## Searching crystals that contain gallium for a target band gap

We look for a crystal among 13 crystals that contain gallium with a band gap of 4.362 eV. A result within 0.200 eV counts. Each candidate is calculated on its own with HSE06 in VASP 6.6.1. The structures used here come from an earlier relaxation with PBEsol.

The table below gives the known mean atomic mass of every candidate.

```
candidate            mean atomic mass (u)
GaN (zinc blende)                   41.87
GaInSb2 (Ima2)                     107.02
Cs2Ga2Br3Cl3 (Fmm2)                 75.13
K4TaGaCl12 (R-3m)                   46.25
Ba2YGaS5 (Cmc2_1)                   65.95
ScGa2InO6 (Cm)                      39.52
GaInSbAs (R3m)                      95.31
GaCuTeS (R3m)                       73.23
MgZnAl2Ga2O8 (Imm2)                 29.36
GaInAg2Te4 (I-4)                   113.84
GaIn2As3 (I-4m2)                    87.35
ScGa3O6 (Cm)                        35.01
GaSb (Cmcm)                         95.74
```

The choice was guided by earlier results for crystals that contain gallium. In that group, those with a higher mean atomic mass mostly have a smaller band gap.

We start with GaCuTeS. The result is 1.007 eV.

That value is too low. We move to a lower mean atomic mass and take MgZnAl2Ga2O8, whose mean atomic mass is 29.36 u. The result is 5.366 eV.

A straight line through the last two results puts the target at a mean atomic mass of about 39.46 u. Of the crystals left, ScGa2InO6 comes closest, at 39.52 u. It gives 4.285 eV.

This result is within the tolerance, so the search is over. This is the crystal we wanted.